My aim was to find a crystal among 13 crystals that contain sulfur with an effective hole mass of 0.085 mₑ, allowing a deviation of 0.020 mₑ. Each candidate was calculated separately with r2SCAN+D4 in VASP 6.6.1. For the geometry of each crystal I used structures relaxed earlier with PBE+D3(BJ). For each candidate, the minimum direct gap is known from earlier calculations, as shown in the following table.

| candidate | structure | minimum direct gap (eV) |
|---|---|---|
| Al4Se3S | P3m1 | 2.744 |
| GaInSeS | Pm | 1.122 |
| Ga3InSe3S | P3m1 | 1.111 |
| InSb3Se3S3 | R3m | 0.354 |
| In2SeS | P-3m1 | 0.940 |
| MgAl2S4 | R-3m | 2.868 |
| In6TeSe4S | Cm | 0.779 |
| Al2SeS | P6_3mc | 2.705 |
| BiSbTe2S | R3m | 0.685 |
| Bi2Te2S | R-3m | 0.318 |
| In4Se3S | Pmn2_1 | 0.891 |
| InBi3Se3S3 | R3m | 0.742 |
| GaInS2 | P-6m2 | 1.419 |

I chose the next candidate based on earlier results for crystals that contain sulfur, where a larger minimum direct gap usually comes with a larger effective hole mass. I began the search with MgAl2S4 and obtained 0.953 mₑ. This was too high, so I chose a crystal with a smaller minimum direct gap next: Bi2Te2S, whose minimum direct gap is 0.318 eV. It gave 0.086 mₑ. This crystal matches the target of 0.085 mₑ within the tolerance, which ended my search.